This section looks for the strain along [0001] under uniaxial stress at which the mean nearest-neighbour distance of MoSiC2 (P6_3mc) comes to 1.935 Å (to within 0.001 Å). The calculations use PBEsol in GPAW. A run may be requested at -1, 0, +1 and +2 %, but not at any other setting.

At +1 %, the starting point, the result is 1.932 Å.

The current value is too low. It is known that stretching a crystal usually moves its atoms apart, so the appropriate next step is +2 %, for which the value is 1.937 Å.

Since +1 % and +2 % are adjacent settings whose results lie on opposite sides of 1.935 Å, and neither is close enough, no setting satisfies the tolerance. The best available is +2 %, which gives 1.937 Å. Linear interpolation suggests the target would lie at about +1.6 %.